The search covers 12 crystals that contain magnesium, looking for one with a formation energy of −0.46 eV/atom, within 0.07 eV/atom. Each candidate is calculated separately with PBEsol in VASP. The table shows the volume per atom for every candidate, taken from earlier calculations.

| candidate | structure | volume per atom (Å³) |
|---|---|---|
| MgAl2O4 | I4/mmm | 9.9 |
| Mg3P2 | Pn-3m | 21.4 |
| LuYMgO4 | I4mm | 11.5 |
| Mg8Hg4TeSe4S7 | P3m1 | 25.4 |
| Mg4Hf2SiGeN8 | P1 | 12.6 |
| Mg2Zn3PbTe6 | P3m1 | 32.2 |
| BaMg2P2 | P-3m1 | 24.5 |
| Li2MgPbAsPO8 | P3 | 11.2 |
| MgCuO2 | Pmn2_1 | 11.5 |
| MgZnMo2O8 | P2 | 10.8 |
| Na4MgCd | I422 | 30.8 |
| Mg3HgTe4 | P-43m | 33.7 |

Earlier results for crystals that contain magnesium show that those with a larger volume per atom mostly have a higher formation energy. This guides the choice of the next candidate. For LuYMgO4, the first candidate, the result is −3.21 eV/atom. The value falls short, which calls for a larger volume per atom. Next comes Mg2Zn3PbTe6, with 32.2 Å³, and it yields −0.46 eV/atom. That is close enough to the target to end the search, after two runs, with this crystal.